We searched 12 crystals of space group P4/nmm for one with a density of 6.724 g/cm³, within 0.200 g/cm³, computing the density of each candidate in turn with PET-OMat-S in UPET. For each candidate the mean atomic mass was known beforehand, as the table shows.

| candidate | mean atomic mass (u) |
|---|---|
| YTiGe | 70 |
| ScHfSb | 115 |
| LiFeP | 31 |
| GeTe | 100 |
| KLiS | 26 |
| LaIr2As2 | 135 |
| MnFeP | 47 |
| CoCu | 61 |
| TiPdGe | 76 |
| MnInGe | 81 |
| EuPd2Ge2 | 102 |
| TiBeCdPb2 | 117 |

Among crystals of space group P4/nmm, a higher mean atomic mass has mostly gone with a higher density in earlier results, and this guides which candidate to try. For EuPd2Ge2, the first candidate, the density is 8.619 g/cm³. This is too high, so we turned to a crystal with a lower mean atomic mass: TiPdGe, whose mean atomic mass is 76 u, gives 7.808 g/cm³. Joining the last two results by a straight line suggests a mean atomic mass of roughly 41 u. The closest remaining candidate is MnFeP, at 47 u, which yields 6.844 g/cm³. The result falls within the tolerance, so this is the crystal the search was looking for.